We look for the share of In replaced by Al that brings the lattice parameter c of In3AsP2 (Cm) to 9.983 Å (tolerance 0.030 Å), using PBEsol in GPAW 26.7.0. Runs are possible only at 0, 33.3, 50, 83.3 and 100 %.

A run at 100 % opens the search with 9.337 Å. The first run uses the setting at one end of the range and gives a value that is too low. Only settings on one side remain, so 83.3 % comes next. It gives 9.440 Å. The direction is right, but the step is too short. At 50 %, the value becomes 9.650 Å. The change points the right way but falls short. We continue to 0 % and get 9.997 Å. With this result inside the tolerance, the search ends. It takes four runs in all. Interpolation between the runs gives about 2.0 % for exactly 9.983 Å.